Screening crystals that contain tantalum for a given volume per atom

Which of the 9 crystals that contain tantalum has a volume per atom within 0.20 Å³ of 12.60 Å³? I calculated the candidates in turn with PBEsol, using the unnamed code. The candidates and their known mean atomic masses are as follows.

```
candidate	mean atomic mass (u)
TaSn2BiO6 (P4/mmm)	72.33
Ta2Nb3N5 (C2/m)	71.07
Ta8NiPt3 (P422)	174.29
Ba4ScTa2SbO12 (P4/mmm)	63.50
TiTaSi (P-62m)	85.63
Ta2Al5Ag (P4/mmm)	75.58
TaC (zinc blende)	96.48
TaNb3O10 (P1)	44.26
TaWSi4 (Cmmm)	79.52
```

Earlier results for crystals that contain tantalum show that those with a higher mean atomic mass mostly also have a larger volume per atom, and this is used to guide the choice of candidates. For the first candidate, Ta2Al5Ag, the volume per atom comes out as 16.13 Å³. That is too high, so the next candidate should have a lower mean atomic mass: Ba4ScTa2SbO12, at 63.50 u. It gave 14.26 Å³. A linear estimate from the last two results points to a mean atomic mass near 52.78 u. The closest remaining candidate is TaNb3O10, at 44.26 u, which gives 11.99 Å³. After three runs, the search has not found a suitable crystal. The results and the guiding rule place the wanted mean atomic mass between 44.26 u and 63.50 u, yet no candidate left to try lies in that interval. The nearest value came from TaNb3O10, with 11.99 Å³.